Here's a search for the share of Se replaced by Te at which ZrSeS (single layer) has a mean nearest-neighbour distance of 2.588 Å (tolerance 0.002 Å). All runs are PBEsol, done in the unnamed code. We can only run at 0, 25, 50 and 75 %, which means the closest match among those is the best we can report.

First run: 75 %, giving 2.635 Å.

That first value was too high, and because it came from the setting at the edge of the range, there's just one direction left to try. 25 % came next and gave 2.601 Å.

Going by a straight line through the previous two points, the target should be near 6 %. At 0 %, the nearest setting on offer, the result is 2.589 Å.

This one is inside the tolerance, which ends the search.